At which biaxial strain in the (001) plane does the volume per atom of HfSiSn2O8 (Cmmm) reach 11.62 Å³, within 0.04 Å³? We answer this with MACE-MPA-0 calculations in MACE. The choice is limited to -1.5, 0, +1.5 and +3 %, the only settings at which runs can be made.

The search begins at -1.5 %, which gives 11.14 Å³. The current value is too low. Since stretching a crystal usually gives it more volume, we choose +1.5 %, and the result is 11.62 Å³. That is close enough to 11.62 Å³, so we stop.